The task is to find the share of In replaced by Ga at which In2SbAs (P-4m2) has a volume per atom of 33.132 Å³, to within 0.300 Å³. The answer is sought through PBE calculations in the unnamed plane-wave code. The settings open to calculation are restricted to 0, 25, 50, 75 and 100 %.

A first run at 50 % gives 29.810 Å³. This is too low, and a single run cannot show which way to move, so a second run is made at 75 %. It gives 28.252 Å³. The last step went the wrong way, so the next run is at 0 %, on the other side. It gives 32.978 Å³. The target of 33.132 Å³ is met at 0 %, with 32.978 Å³, after three runs.